Using r2SCAN in the unnamed code, we seek the share of Se replaced by Te for which the density of GaAg2BSe4 (I-4) comes to 6.047 g/cm³, allowing a tolerance of 0.020 g/cm³. Only the settings 0, 25, 50, 75 and 100 % were available for the calculations, and any answer must be drawn from them.

At 25 %, the initial run gives 5.922 g/cm³.

Since the value is too low and one point gives no direction, we try 75 % next, which yields 6.048 g/cm³.

The result falls within the tolerance, which ends the search after two runs.

Interpolated between the calculated settings, the point giving exactly 6.047 g/cm³ lies at about 74.6 %.